A target maximum atomic spin moment among crystals that contain antimony

Among 11 crystals that contain antimony, we look for one with a maximum atomic spin moment of 1.53 μB within 0.07 μB, calculating the maximum atomic spin moment with PBEsol in SIESTA for one candidate at a time. For each candidate, the density of states near the Fermi level is already known from earlier calculations:

```
candidate   structure  DOS within 0.2 eV of the Fermi level (states/eV per atom)
Fe2BiSbO6          R3                                                        0.4
Mn6AlBSb          P-6                                                        1.0
Co3Au3Sb2        P4mm                                                        1.0
Mn2Cu2GeSb       Pmm2                                                        0.6
Mn3Cu3Sb2P       P3m1                                                        0.5
MnCoSb4          P2/m                                                        0.5
MnPd2Sb       Heusler                                                        0.4
Mn2CdCuSb2        R3m                                                        0.5
Cr2SbTe         P-6m2                                                        0.5
Cr2SbCl          R-3m                                                        0.3
FeNiSb          P-62m                                                        0.9
```

For crystals that contain antimony, earlier results link a higher density of states near the Fermi level to a mostly smaller maximum atomic spin moment, and the search relies on this link.

The first candidate is Mn3Cu3Sb2P, and its maximum atomic spin moment comes out as 4.01 μB.

The value exceeds the target, so we move to Co3Au3Sb2, whose density of states near the Fermi level of 1.0 states/eV per atom is higher. It gives 1.54 μB.

With this value within the tolerance, the search has found its crystal after two runs.